## Finding the strain along [1-100] under uniaxial stress that gives Mo2SeS3 (P3m1) the wanted band gap

For Mo2SeS3 (P3m1), the band gap should come to 0.709 eV, within 0.020 eV, and the task is to find the strain along [1-100] under uniaxial stress that does this. Calculations are made with r2SCAN in GPAW. Before these calculations, all structures were relaxed with PBE+D3(BJ). The calculations can be set up at 0, +1.2, +2.4 and +3.6 %, and at no other settings.

At +1.2 % the result is 0.748 eV. The result lies above the target, and the direction is not yet known. A run at 0 % gives 0.789 eV.

Linearly, the last two runs point to about +2.3 %. The run at +2.4 %, as close as the settings allow, gives 0.656 eV. Result: no suitable setting. +1.2 % and +2.4 % are adjacent, and the target of 0.709 eV falls between their values, though neither is within the tolerance. Of the two, +1.2 % is closer, giving 0.748 eV. Linear interpolation suggests the target would be met at about +1.7 %.